## Finding the biaxial strain in the (0001) plane that gives Fe2Ni (P-3m1) a target density

We look for the biaxial strain in the (0001) plane at which Fe2Ni (P-3m1) has a density of 8.329 g/cm³, within 0.020 g/cm³, using PBE calculations in VASP. Calculations are available only at the following settings: -3.6, -2.4, -1.2 and 0 %.

Starting at 0 %, the run gives 8.180 g/cm³.

So far the result is too low. It is known that stretching a crystal usually lowers its density. The search therefore continues with -2.4 % and obtains 8.480 g/cm³.

The linear estimate from the last two runs is about -1.2 %. We take -1.2 %, the nearest setting available, and obtain 8.331 g/cm³.

With this value inside the tolerance, no further runs are needed.